## VCrS4 (Cmmm): which strain along [001] under uniaxial stress gave the maximum atomic spin moment we were after

The question was at which strain along [001] under uniaxial stress the maximum atomic spin moment of VCrS4 (Cmmm) would reach 1.854 μB, within 0.010 μB, and we answered it with PBEsol calculations in VASP. Only the settings 0, +1, +2 and +3 % are admissible for the calculations.

At 0 %, the starting point, the calculation gave 1.797 μB.

That first run, at the outermost setting, gave a value that was too low. Nothing lay past it, so we went the other way to +1 %, and the result was 1.854 μB. That landed within the tolerance, which ended the search.